## Searching crystals of space group P-4m2 that contain selenium for a target band gap

Among 14 crystals of space group P-4m2 that contain selenium, we search for one whose band gap is 2.767 eV within 0.070 eV. The candidates are calculated one by one with HSE06@PBE, using GPAW 26.7.0. Structural relaxation was done beforehand with PBEsol.

For every candidate we already know the mean atomic mass, as listed below.

```
candidate  mean atomic mass (u)
Zn2SeS                    60.45
Cd2SeS                    83.96
MgHgSe2                   95.71
Ca4Te3Se                  77.76
CsKMgSe2                  70.85
Mg2TeSe                   63.80
ZnCdSe2                   83.93
CsMgAgSe2                 84.61
CsKZnSe2                  79.07
Be4Te3Se                  62.23
ZrSeO                     62.06
Zn4Te3Se                  90.41
Mg4Te3Se                  69.87
Cd4TeSeS2                 90.04
```

In crystals of space group P-4m2 that contain selenium, as earlier results show, the band gap mostly decreases as the mean atomic mass becomes higher. This served as our guide in the search.

1. Our first candidate, Be4Te3Se, gives a band gap of 2.543 eV.
2. Since the value is too low, the next choice is Zn2SeS, with a lower mean atomic mass of 60.45 u. Its result is 2.731 eV.

Since this crystal meets the target, we stop here.